Our target is a mean nearest-neighbour distance of 2.44 Å for AlRu (CsCl type), within 0.01 Å, and the setting to vary is the share of Ru replaced by Co. Each run is a PBEsol calculation in VASP. Any answer has to come from a short list, since runs are available at 0, 33.3, 66.7 and 100 % and nowhere in between.

Starting at 33.3 %, we obtain 2.51 Å.

This is above the target, but one run alone cannot say in which direction to move. A second run at 0 % gives 2.58 Å.

Drawing a straight line through the two most recent results puts the target near 67 %. We run at 66.7 %, the closest setting on offer, and get 2.46 Å.

The last step went the right way but not far enough, so the next run is at 100 %, further on. It gives 2.44 Å.

Close enough to the target of 2.44 Å, that result ends the search.

For reference, all the runs are gathered in the table that follows, in the order they were made.

```
share replaced (%)  mean nearest-neighbour distance (Å)
33.3                                               2.51
0                                                  2.58
66.7                                               2.46
100                                                2.44
```